Searching crystals of three elements for a given minimum direct gap

We have 8 crystals of three elements, and we want the one whose minimum direct gap comes to 6.4 eV, give or take 0.1 eV. Each candidate gets its own SCAN0 calculation in VASP. The crystal structures were relaxed beforehand with r2SCAN, and these calculations start from those structures.

The table below gives the mean atomic mass of each candidate, which we know in advance.

| candidate | structure | mean atomic mass (u) |
|---|---|---|
| TiGeO4 | Pmc2_1 | 31 |
| CaTiO3 | R3c | 27 |
| Al3GaSb4 | R3m | 80 |
| MgTiO3 | R3c | 24 |
| Al2GaAs3 | P3m1 | 58 |
| Ba3In2O6 | I4/mmm | 67 |
| SrTiO3 | R3c | 37 |
| Al2InAs3 | P3m1 | 66 |

To choose the next candidate, we lean on earlier results for crystals of three elements, which show that those with a higher mean atomic mass mostly have a smaller minimum direct gap. We begin with Al2InAs3. The calculation gives 2.5 eV. This is below the target. The next crystal is MgTiO3, whose mean atomic mass of 24 u is lower. It gives 6.4 eV. This is the one, so we stop the search here.